The task is to pick, from 12 crystals of space group I4_1md, a crystal whose formation energy is -1.6998 eV/atom, within 0.1000 eV/atom. The formation energy is computed with PBEsol in VASP 6.6.1, one candidate after another.

The volume per atom values below come from earlier calculations, one for each candidate.

| candidate | volume per atom (Å³) |
|---|---|
| LiVCl4 | 19.54 |
| NbSiO4 | 9.71 |
| Al2Te3 | 34.62 |
| LaAgSeO | 19.52 |
| BaInBi | 36.96 |
| TiMoSi | 15.80 |
| ZrSnO4 | 12.53 |
| LiVBr4 | 23.59 |
| LiVF4 | 10.70 |
| LaAlGe | 22.80 |
| VMoN | 10.96 |
| ScTaO4 | 11.82 |

Among crystals of space group I4_1md, the earlier results show a trend: a larger volume per atom mostly comes with a higher formation energy. This tells us where to look.

First up is ZrSnO4, and its formation energy is -2.5983 eV/atom. This is too low. Going to a larger volume per atom leads to LiVCl4, at 19.54 Å³, which gives -1.4264 eV/atom. A straight line through the last two results puts the target at a volume per atom of about 17.90 Å³. Of the remaining candidates, LaAgSeO is closest, at 19.52 Å³, and it gives -1.6849 eV/atom. That is within tolerance, so this crystal is the answer to the search.